Search over 14 sheets that contain hafnium for an ionisation energy of 5.903 eV, to within 0.040 eV. Calculations: PBE in GPAW 26.7.0, one crystal at a time. Structures were relaxed beforehand with PBE+D3(BJ).

From previous calculations, the band gap of each candidate is as follows.

```
candidate	form	band gap (eV)
ZrHf2S6	single layer	1.16
Hf3TiSe7S	single layer	0.38
ZrHfSe2S2	2 layers	0.54
ZrHf3Se4S4	single layer	0.59
ZrHf3Se8	2 layers	0.35
HfSe2	5 layers	0.28
HfBrN	single layer	2.13
HfSnS4	single layer	0.24
HfPt3Se8	2 layers	0.31
HfSn2S6	2 layers	0.97
HfTiS4	2 layers	0.31
HfTiSe2S2	single layer	0.00
Hf3Se2S4	2 layers	0.67
ZrHfS4	2 layers	1.03
```

For sheets that contain hafnium, a larger band gap has mostly gone with a higher ionisation energy in earlier results. This guides the choice here. For HfSe2, taken first, the calculated ionisation energy is 5.410 eV. Too low, so next a crystal with a larger band gap: HfSn2S6 (band gap 0.97 eV), which gives 6.814 eV. From a linear estimate the target should lie at a band gap of about 0.52 eV. The nearest candidate still untried is ZrHfSe2S2, at 0.54 eV, which gives 5.712 eV. A straight line through the last two results puts the target at a band gap of about 0.61 eV. Nearest of those left is ZrHf3Se4S4, at 0.59 eV, and it gives 5.720 eV. The value is too low, so the next pick has a larger band gap. Hf3Se2S4, with 0.67 eV, gives 5.882 eV. This crystal meets the target of 5.903 eV. Search ended after five runs.